The target is a band gap of 0.16 eV ± 0.02 eV for MoTeS (R3m). The biaxial strain in the (0001) plane is varied, and each setting is evaluated with PBE+D3(BJ) in GPAW 26.7.0. No settings other than -3, -1.5, 0, +1.5 and +3 % are accessible in the calculations.

The search was started at −3 %, where a value of 0.48 eV was obtained.

A value that was too high was obtained with the first run, which used an extreme setting. Settings on one side only are left to be tried. −1.5 % was run next and yielded 0.41 eV.

A linear estimate from the last two results places the target near +3.9 %. The closest available setting is +3 %, which gave 0.17 eV.

This is within the tolerance of the target, and the search was ended after three runs.

All runs described above are listed in the following table in the order in which they were carried out.

```
strain (%)  band gap (eV)
−3                   0.48
−1.5                 0.41
3                    0.17
```